Task: find the biaxial strain in the (100) plane at which SiGe (Pmma) has a density of 3.567 g/cm³, give or take 0.010 g/cm³. Each run uses GFN1-xTB in tblite. Calculations can be run at -2.4, -1.2, 0, +1.2 and +2.4 %, and at no other setting.

We start at -2.4 %. The result is 3.724 g/cm³. The result so far is too high. Physics gives a guide here: stretching a crystal usually lowers its density. Following it, we choose -1.2 % and obtain 3.674 g/cm³. A straight line through the last two runs reaches the target at about +1.4 %. The nearest setting available is +1.2 %. It gives 3.561 g/cm³. This meets the target of 3.567 g/cm³. We stop here.

The following table gathers the runs just described. The order is that in which they were made.

| strain (%) | density (g/cm³) |
|---|---|
| -2.4 | 3.724 |
| -1.2 | 3.674 |
| 1.2 | 3.561 |